### Band gap among crystals of space group I-4m2

Which of 14 crystals of space group I-4m2 has a band gap of 2.27 eV, within 0.09 eV? The band gap is calculated for one candidate at a time, with AM05 in SIESTA. The table below gives the mean nearest-neighbour distance for each candidate. The values come from earlier calculations.

| candidate | mean nearest-neighbour distance (Å) |
|---|---|
| Al2Ga3Sb5 | 2.669 |
| Al2InN3 | 1.952 |
| Ga5AsP4 | 2.384 |
| ScTaO4 | 1.988 |
| Zn4CdO5 | 2.000 |
| SnSb2Te2S2 | 2.841 |
| MgZn2O3 | 1.980 |
| ZrHfSe4 | 2.640 |
| InCuAg2 | 2.835 |
| TiSnO4 | 1.993 |
| Si2Ge | 2.391 |
| Cd5TeS4 | 2.583 |
| ZrTiO4 | 1.982 |
| Ag2PdGeO4 | 2.039 |

Among crystals of space group I-4m2, earlier results link mean nearest-neighbour distance and band gap. A larger mean nearest-neighbour distance mostly means a smaller band gap. We pick candidates on that basis.

Start with ScTaO4. The result is 2.61 eV. Above the target. The next candidate, Ag2PdGeO4, has a larger mean nearest-neighbour distance of 2.039 Å. It gives 0.00 eV. Too low. Next is TiSnO4, whose mean nearest-neighbour distance is smaller (1.993 Å). The result is 2.32 eV. This is the crystal we were looking for.